# Step by step: reaching a chosen density in Ge (diamond) by changing the strain along [111] under uniaxial stress

We want to find the strain along [111] under uniaxial stress at which Ge (diamond) has a density of 5.296 g/cm³, allowing 0.004 g/cm³ either way. Each run is a calculation with LDA in SIESTA. Runs are available at 0, +0.75, +1.5 and +2.25 % and at no other settings.

The first run, at +1.5 %, gives 5.243 g/cm³.

The value so far is too low. We know that stretching a crystal usually lowers its density, so the next setting to try is +0.75 %. It gives 5.270 g/cm³.

From a linear estimate through the last two runs we get about +0.03 %, so we run at the nearest available setting, 0 %. It gives 5.296 g/cm³.

This result is close enough to the target, so the search stops after three runs.